### The thickness of a film with (111) faces that gives VIr3 (Cu3Au type) a chosen density of states near the Fermi level

For VIr3 (Cu3Au type), the density of states near the Fermi level depends on thickness of a film with (111) faces. The aim is a value of 0.96 states/eV per atom, within 0.02 states/eV per atom. The calculations are done with PBEsol in the unnamed code. The settings at which a calculation may be performed are restricted to 4.4, 6.6, 8.8 and 11 Å.

The first result is 1.01 states/eV per atom. It comes from the run at 6.6 Å. The value is too high. With one run, the direction is open. A second run at 4.4 Å yields 1.26 states/eV per atom.

Wrong direction. The next setting is 8.8 Å, on the opposite side. Its result is 0.96 states/eV per atom. This result is within the tolerance. In total the search used three runs.